# A search over pressure for a chosen lattice parameter a of KLaHf2O6 (P4/mmm)

For KLaHf2O6 (P4/mmm), the question was at which pressure its lattice parameter a would equal 4.096 Å, to within 0.002 Å. Runs with PW91 in SIESTA 5.4.2 were made to answer it. Runs could be performed only at 0, 1.5, 3 and 6 GPa.

Starting at 0 GPa, the first result was 4.121 Å.

At this stage the result was too high. It is known that pressure usually shortens the lattice parameters, so the search moved to 1.5 GPa. There the value was 4.109 Å.

Drawing a straight line through the last two results placed the target near 3.1 GPa. The closest setting available was 3 GPa, and it gave 4.096 Å.

This met the target: at 3 GPa, the result was 4.096 Å.